## Sheets that contain titanium screened for a wanted ionisation energy

Which of 10 sheets that contain titanium has an ionisation energy of 6.16 eV, within 0.07 eV? We calculated the ionisation energy with LDA in GPAW 26.7.0, one candidate at a time. Structural relaxation had been done with PBE+D3(BJ) before these calculations.

The table below lists the band gap of each candidate from earlier calculations.

```
candidate          form  band gap (eV)
TiCdCl6        2 layers           1.88
TiNiCl6        2 layers           1.01
Hf3TiS8    single layer           0.56
Ti2CO2     single layer           1.00
ZrTiN2Cl2  single layer           1.13
HfTiS4     single layer           0.23
TiSnF8         2 layers           3.71
TiSn2S6    single layer           0.43
Hf2TiSnS8      2 layers           0.25
TiS3       single layer           0.19
```

Earlier results for sheets that contain titanium show that those with a larger band gap mostly have a higher ionisation energy. We used this to guide the choice.

We began with TiNiCl6, which gives 6.98 eV.

The result exceeds the target. TiSn2S6, with its smaller band gap of 0.43 eV, gives 6.51 eV.

The value is too high. The next candidate, TiS3, has a smaller band gap of 0.19 eV and gives 5.59 eV.

A straight line through the last two results points to a band gap near 0.34 eV. The nearest candidate left is Hf2TiSnS8 (0.25 eV), and it gives 6.49 eV.

To lower the result, we chose HfTiS4, whose band gap is smaller (0.23 eV). This gives 6.17 eV.

This crystal meets the target of 6.16 eV, and the search ends.